I wanted to find the biaxial strain in the (100) plane at which AlGaO3 (Cm) has a band gap of 3.01 eV (tolerance 0.01 eV), so I ran VASP 6.6.1 with PBEsol at several settings. Runs are possible only at -0.75, 0, +0.75 and +1.5 %.

The first calculation was at 0 %. It came out at 3.11 eV. The value was above the target. Since a single run doesn't show the direction, I made a second one at −0.75 %, which gave 3.15 eV. From a linear estimate based on the last two results, the target should lie near +1.88 %. I ran the closest available setting, +1.5 %, and got 3.01 eV. This meets the target of 3.01 eV within the tolerance, and I ended the search after three runs.